We seek the pressure at which SiGe3C2 (P3m1) has a mean nearest-neighbour distance of 2.010 Å, within 0.001 Å. The calculations use GFN1-xTB in tblite. The available settings are 0, 1, 2 and 3 GPa. No others can be used.

At 0 GPa, the first run yields 2.014 Å.

The value so far is too high. We know that pressure usually brings the atoms closer together. The next setting is therefore 1 GPa. It gives 2.010 Å. This is within the tolerance. The search ends.